The biaxial strain in the (001) plane at which Al2Cu (I4/mcm) reaches the volume per atom I was after

For Al2Cu (I4/mcm), I searched for the biaxial strain in the (001) plane that sets its volume per atom to 14.866 Å³, within 0.020 Å³, using PET-OMAD-S in UPET. I could only run the calculations at 0, +0.8, +1.6 and +2.4 %, so the answer has to come from those settings.

My first run, at 0 %, gives 14.459 Å³.

So far the value was too low. It is well established that stretching a crystal usually gives it more volume, so the next setting to try was +1.6 %, and it gave 14.718 Å³.

A straight line through the last two runs reaches the target at about +2.51 %. The nearest setting available is +2.4 %, and it gives 14.865 Å³.

That result lies within the tolerance, so three runs were all it took.